Problem: find a crystal among 10 crystals of space group I-4m2 with a minimum direct gap of 3.8 eV, within 0.1 eV. Method: calculate the minimum direct gap with PBE in CP2K, candidate by candidate.

Earlier calculations give the volume per atom of each candidate, as listed in the table below.

| candidate | volume per atom (Å³) |
|---|---|
| AlGa2As2P | 22.827 |
| AlGa2In2N5 | 13.246 |
| LaV2BiO8 | 15.326 |
| Al2InSb3 | 32.303 |
| Zn3Te2S | 26.443 |
| ScNbO4 | 13.494 |
| MgHg2S3 | 25.956 |
| Y2AlGa2N5 | 14.070 |
| LaTaSiGeO8 | 12.648 |
| ScTaSi2O8 | 10.559 |

Among crystals of space group I-4m2, a larger volume per atom mostly goes with a smaller minimum direct gap, according to earlier results. We use this to choose the next candidate.

We begin with ScNbO4. Its minimum direct gap comes out as 2.2 eV. The result is below the target. We therefore turn to a crystal with a smaller volume per atom, namely ScTaSi2O8 (10.559 Å³), and obtain 3.8 eV. Its value matches the target of 3.8 eV within the tolerance, and the search stops after two runs.